Goal: a density of states near the Fermi level of 0.825 states/eV per atom (within 0.006 states/eV per atom) for Al2Ni2CuRu (P-4m2), reached by changing the pressure. Calculations were done with PBEsol in VASP. Calculations could be set up at 0, 5, 10 and 20 GPa and at no other settings.

Starting at 0 GPa, we obtained 0.841 states/eV per atom. After the first run at the end of the range gave too high a value, the only settings left were on one side of it. We ran 10 GPa next. The result was 0.787 states/eV per atom. Following a straight line through the last two points, the target should be reached near 3.0 GPa. We used 5 GPa, the nearest available setting, and obtained 0.810 states/eV per atom. Results for 0 GPa and 5 GPa, two neighbouring settings, enclosed the target of 0.825 states/eV per atom. Both lay outside the tolerance, so the search stopped without a match. Of the two, 5 GPa was closer with 0.810 states/eV per atom, and a linear estimate put the target at about 2.6 GPa.

The runs described above are collected in the following table, in the order they were made.

| pressure (GPa) | DOS within 0.2 eV of the Fermi level (states/eV per atom) |
|---|---|
| 0 | 0.841 |
| 10 | 0.787 |
| 5 | 0.810 |